Sought: one of 10 point defects in crystals that contain tungsten with a change in volume per atom of 3.20 %, within 0.20 %. Candidates are calculated one at a time with PBE+D3(BJ) in GPAW. The table gives the distance to the site's neighbours of every candidate from earlier calculations.

```
candidate	crystal structure	defect	mean distance to neighbours (Å)
HfWS4	P-6m2	25% P	2.72
NbWTeS3	P3m1	Cl-doped, cell of 24 atoms	2.55
W3MoSe4S4	P-6m2	25% P	2.42
TaWSe3S	P3m1	P-doped, cell of 24 atoms	2.45
VWSe4	P-6m2	Nb-doped, cell of 24 atoms	2.57
WMoTe2S2	P3m1	12.5% P	2.42
WMo3Se8	P-6m2	Ta-doped, cell of 36 atoms	2.56
WMoSe4	P-3m1	25% Bi	2.92
WMoSe3S	P3m1	As-doped, cell of 24 atoms	2.52
W2TeSe3	P3m1	16.7% Sb	2.84
```

The choice is guided by earlier results for point defects in crystals that contain tungsten: a larger distance to the site's neighbours usually comes with a larger change in volume per atom. First candidate: P-doped TaWSe3S. Its change in volume per atom comes out as 0.00 %. The value lies below the target, so HfWS4 with 25% P is chosen for its larger distance to the site's neighbours, 2.72 Å. It yields -2.48 %. The result for HfWS4 with 25% P moved away from the target, against the rule of thumb, so distance to the site's neighbours is not all that counts. To raise the value, WMoSe4 with 25% Bi is calculated (distance to the site's neighbours 2.92 Å, larger): 3.28 %. The result is within the tolerance. This crystal is the one sought, found after three runs.